I looked for a crystal among 12 crystals of space group P3m1 that contain selenium whose band gap is 0.910 eV to within 0.100 eV, computing one at a time with GLLB-SC in GPAW 26.7.0. The crystal structures used here were relaxed with PBEsol first. Each candidate's mean atomic mass is known in advance:

| candidate | mean atomic mass (u) |
|---|---|
| MgCdSeS | 62 |
| Sr3GeSe | 83 |
| Zn5CdTe5Se | 96 |
| Cd2TeSe | 108 |
| Cd3Te2Se | 112 |
| MgZn5Se6 | 69 |
| Cd4Hg2SeS5 | 91 |
| Mg5CdSe6 | 59 |
| MgCd3TeSe3 | 91 |
| Ca2Zn2SeS3 | 48 |
| Mg4TeSeS2 | 46 |
| Zn5PbTe5Se | 104 |

Among crystals of space group P3m1 that contain selenium, those with a higher mean atomic mass have mostly had a smaller band gap in earlier results. That guides which candidate to try.

Starting with MgCdSeS: 3.247 eV. Above the target. A higher mean atomic mass is tried with Cd3Te2Se (112 u), which gives 0.958 eV. It matches 0.910 eV, which ends the search after two runs.